Using UPET 0.3.1 with PET-OMat-S, candidates from 13 crystals that contain zinc are calculated one by one until one has a Debye temperature of 355.1 K within 10.0 K. Known values of the mean nearest-neighbour distance, from earlier calculations, for each candidate:

```
candidate          mean nearest-neighbour distance (Å)
Zn2Cr3AlS8 (R-3m)                                2.370
MgZn3Se4 (P3m1)                                  2.495
Zn4CdTe4Se (Imm2)                                2.623
MnZnGe (P4/nmm)                                  2.528
Zn4TeSe2S (P3m1)                                 2.467
ZnBeS2 (P-4m2)                                   2.194
V2Zn5In (C222)                                   2.733
ZnCdSb4 (F222)                                   2.802
Zr2ZnPd (P4/mmm)                                 2.896
ZnRu2Sn (P4/mmm)                                 2.694
Zn2Ni6C (Fm-3m)                                  2.034
ZnCd5SeS5 (P31m)                                 2.495
ZnFe6Si (R-3m)                                   2.414
```

Guiding the choice is a trend from earlier results for crystals that contain zinc: those with a larger mean nearest-neighbour distance mostly have a lower Debye temperature.

The first candidate is Zr2ZnPd, and its Debye temperature comes out as 230.7 K.

With the value too low, Zn4CdTe4Se is tried next for its smaller mean nearest-neighbour distance of 2.623 Å. Result: 206.6 K.

This time the rule fails: Zn4CdTe4Se moves away from the target, so more than mean nearest-neighbour distance is at play. The search proceeds. Since the result falls short of the target, ZnBeS2 follows, with a smaller mean nearest-neighbour distance of 2.194 Å, and yields 472.7 K.

Linear estimate: a mean nearest-neighbour distance near 2.384 Å. The closest remaining candidate is Zn2Cr3AlS8 at 2.370 Å, which yields 407.6 K.

Drawing a straight line through the last two points suggests a mean nearest-neighbour distance of roughly 2.512 Å, so MnZnGe (2.528 Å) is next. It gives 358.5 K.

This is the crystal that was looked for. It meets 355.1 K, and the search needed five runs.